# Crystals that contain arsenic: selection by band gap

The aim is to find which of 8 crystals that contain arsenic has a band gap of 1.66 eV, within 0.20 eV. The band gap is calculated with SCAN in GPAW 26.7.0, one candidate at a time. Structural relaxation was done separately, with r2SCAN, before the properties were calculated.

Before the search, the mean atomic mass of all candidates is known. The values are given below.

| candidate | structure | mean atomic mass (u) |
|---|---|---|
| Ga3AsP2O12 | C2 | 29.9 |
| Al2GaAsP2 | Imm2 | 43.4 |
| CsAsF6 | R-3 | 40.2 |
| CsZn4AsN2 | P4/mmm | 62.2 |
| LiAsH6 | R-3 | 11.0 |
| Ga3InSb2As2 | Amm2 | 89.7 |
| GaAs | rock salt | 72.3 |
| AlInAs2 | R3m | 72.9 |

In earlier results for crystals that contain arsenic, those with a higher mean atomic mass mostly had a smaller band gap. The search relies on this trend when choosing candidates.

For the first candidate, GaAs, the calculated band gap is 0.00 eV. The result lies below the target, so the search turns to CsZn4AsN2, whose mean atomic mass of 62.2 u is lower. Its calculated value is 0.00 eV. The value falls short of the target. The next choice is CsAsF6, which has a lower mean atomic mass of 40.2 u, and the calculation gives 6.53 eV. This is too high, so the next candidate should have a higher mean atomic mass: Al2GaAsP2, with 43.4 u. It gives 1.75 eV. This is close enough to the target of 1.66 eV, and the search among the crystals ends here.